At which biaxial strain in the (0001) plane does the in-plane stress of WMo2 (CdI2 type) reach 4.75 GPa, to within 0.50 GPa? Calculations with PBEsol in VASP answer the question. The available runs cover -1, -0.5, +0.5 and +1 % and nothing in between.

We start at −1 % and obtain −4.56 GPa. So far the result is too low, and more stretching needs more tensile stress. That points the search toward −0.5 %, where the value becomes −2.21 GPa. A linear estimate based on the last two runs lands at about +0.98 %, so the next run uses +1 %, the nearest available setting. It gives 4.49 GPa. The value meets the target of 4.75 GPa within the tolerance. The search is complete after three runs.